## The volume per atom of CoNi3Si4 (Pmc2_1) as a function of biaxial strain in the (001) plane

Calculations with SevenNet-l3i5, run in SevenNet 0.13.0, were set up to find the biaxial strain in the (001) plane at which the volume per atom of CoNi3Si4 (Pmc2_1) reached 12.190 Å³, give or take 0.010 Å³. Only a fixed set of settings was available for the simulations: 0, +0.8, +1.6 and +2.4 %.

The initial run was made at +1.6 % and gave 12.275 Å³. The value so far was too high. Since stretching a crystal usually gives it more volume, the next run used 0 %, which gave 12.119 Å³. A straight line through the last two runs reached the target at about +0.73 %. The nearest available setting was +0.8 %, which gave 12.194 Å³. The value was within the tolerance of the target, which ended the search after three runs.